We ask at which pressure the density of HfTi2NbSi4 (Pmmm) reaches 6.531 g/cm³, within 0.020 g/cm³, and answer with PET-MAD-S 1.6 calculations in UPET. The answer has to come from a fixed set of settings, because runs are possible only at 0, 2.5, 5, 7.5 and 10 GPa.

At 7.5 GPa, our first run yields 6.762 g/cm³. The last value is too high, and pressure raises the density. So we step to 2.5 GPa, where the calculation returns 6.519 g/cm³. The result matches 6.531 g/cm³ within the tolerance, which ends the search. For exactly 6.531 g/cm³, interpolation between the runs suggests about 2.75 GPa.